## Finding the biaxial strain in the (010) plane that gives IrRuO4 (Cmmm) a chosen volume per atom

The aim is to find the biaxial strain in the (010) plane at which IrRuO4 (Cmmm) has a volume per atom of 10.702 Å³, within 0.020 Å³. The runs use MACE-MPA-0 in MACE. The possible settings are -2.4, -1.6, -0.8 and 0 %. Values between them were not calculated.

The search starts at 0 %. This gives 11.020 Å³.

The result so far was too high. Since stretching a crystal usually gives it more volume, the next run used −0.8 %. It gave 10.912 Å³.

A linear estimate from the last two runs puts the target near −2.36 %. The closest setting is −2.4 %, which gives 10.704 Å³.

This is close enough to the target. The search took three runs in all.